We sought which of 13 crystals of space group Fm-3m that contain oxygen has a volume per atom of 13.92 Å³, within 0.30 Å³, calculating the volume per atom one candidate at a time with PBEsol in Quantum ESPRESSO 7.5.

The mean atomic mass of each candidate, which was already known, is listed in the following table.

\begin{tabular}{lr}
\hline
candidate & mean atomic mass (u) \\
\hline
ZrTiSn2O6 & 47 \\
YScAl2O6 & 28 \\
Sr6GeO8 & 48 \\
BaBiO3 & 79 \\
CaAl2GeO6 & 26 \\
CaFe2GeO6 & 32 \\
NaSr2ClO6 & 33 \\
Ba2TiSnO6 & 54 \\
Ba2SrIrO6 & 65 \\
Ba2NbRuO6 & 56 \\
Ca2TiSnO6 & 34 \\
Sr2TiSnO6 & 44 \\
MgWPb2O6 & 72 \\
\hline
\end{tabular}

The choice among the candidates is guided by earlier results for crystals of space group Fm-3m that contain oxygen, in which a higher mean atomic mass mostly came with a larger volume per atom.

The search starts with Sr6GeO8, which yields a volume per atom of 16.49 Å³. Being too high, this led us to a candidate with a lower mean atomic mass, namely CaAl2GeO6 (26 u), for which the calculation gives 10.15 Å³. Being too low, this led us to a candidate with a higher mean atomic mass, namely Sr2TiSnO6 (44 u), for which the calculation gives 12.58 Å³. With the result below the target, we turned to ZrTiSn2O6, whose mean atomic mass of 47 u is higher, and found 12.90 Å³. The search therefore concludes without finding a suitable crystal. According to the guiding rule and the values obtained so far, the mean atomic mass of the wanted crystal should lie between 47 u and 48 u, but every untried candidate lies outside this window. The nearest value, 12.90 Å³, was found for ZrTiSn2O6.